The question is which of 10 crystals of four elements reaches a bulk modulus of 197 GPa, within 6 GPa. I compute the candidates one by one with MACE-MPA-0 in MACE.

The volume per atom of each candidate is known from earlier calculations and is listed below.

```
candidate,structure,volume per atom (Å³)
Fe6CoNiB8,Pm,7.794
Gd2Al4Ga4Co,P4/mmm,18.326
Sc2TaNbO8,P2,12.020
Li6BrClO2,P4/mmm,12.412
RbLiTi4O8,F-43m,12.483
SrGaGeH,P3m1,19.182
MgIn2SbP,P6_3mc,26.858
LaYAl2O6,P4/mmm,10.687
ScAlIn2N4,C2/m,11.518
TiVCo2Si2,Pmn2_1,12.633
```

For crystals of four elements, a larger volume per atom has mostly gone with a lower bulk modulus in earlier results, and this guided my choice.

The first candidate is ScAlIn2N4, with a bulk modulus of 187 GPa.

Too low, so next comes LaYAl2O6 with a smaller volume per atom of 10.687 Å³, giving 194 GPa.

The search ends with LaYAl2O6, which gives 194 GPa, after two runs.